We look for a formation energy of -2.5925 eV/atom, to within 0.1000 eV/atom, among 10 crystals of space group C2/m, calculating the candidates one by one with r2SCAN in VASP. The mean atomic mass needs no new calculation. The values for all candidates are these:

| candidate | mean atomic mass (u) |
|---|---|
| HfSiGe2O8 | 40.0 |
| Ge3PbO8 | 46.1 |
| YScN2 | 40.5 |
| Sr2HfTiO6 | 49.8 |
| Zr6CN5 | 52.4 |
| W3Mo4 | 133.6 |
| TiTaNbN3 | 60.6 |
| Mg4ZrHfO8 | 35.4 |
| HfNb3O8 | 48.8 |
| RuSe4 | 83.4 |

Within crystals of space group C2/m, earlier results show the mean atomic masses and formation energies mostly rising together, with a higher mean atomic mass usually meaning a higher formation energy. This is what guides our choice.

1. The first candidate is TiTaNbN3, and its formation energy comes out as -1.4052 eV/atom.
2. To bring the result down, we choose Mg4ZrHfO8, whose mean atomic mass is lower at 35.4 u. The calculation gives -3.3180 eV/atom.
3. From the last two results, a straight line reaches the target at a mean atomic mass of about 45.0 u. We take Ge3PbO8 (46.1 u), the nearest remaining candidate, and get -1.5759 eV/atom.
4. Going by a linear estimate through the last two results, the target lies at a mean atomic mass near 39.9 u. Among the remaining crystals, HfSiGe2O8 is closest with 40.0 u, and it gives -2.5550 eV/atom.

The value agrees with the target within the tolerance, and the search is complete after four runs.